Adjusting the ionisation energy of C (diamond) by varying the thickness of a hydrogen-capped film with (111) faces

At which thickness of a hydrogen-capped film with (111) faces does the ionisation energy of C (diamond) reach 4.33 eV, within 0.02 eV? This is answered by calculations with PBE0@PBE in GPAW. All calculations start from structures that were relaxed earlier with PBEsol. We can perform runs at 6.2, 10.3, 14.4 and 18.5 Å, but at no other settings.

A first calculation at 10.3 Å returns 4.50 eV. The value is too high so far. To learn how it responds, the next run is at 18.5 Å, giving 4.33 eV. With this the target of 4.33 eV is met within the tolerance, and the search is complete.